For Cs2PbO3 (Cmc2_1), the mean nearest-neighbour distance is to reach 2.359 Å, within 0.003 Å. The pressure needed for this is found with PBEsol calculations in VASP 6.6.1. Values can be obtained at 0, 1, 2 and 4 GPa, but not in between.

The first run, at 0 GPa, gives 2.389 Å. The result so far is too high. Since pressure usually brings the atoms closer together, the next setting is 1 GPa. It gives 2.373 Å. A straight line through the last two points crosses the target at about 1.9 GPa. The run at 2 GPa, the nearest setting, gives 2.359 Å. The result is close enough to the target. The search took three runs.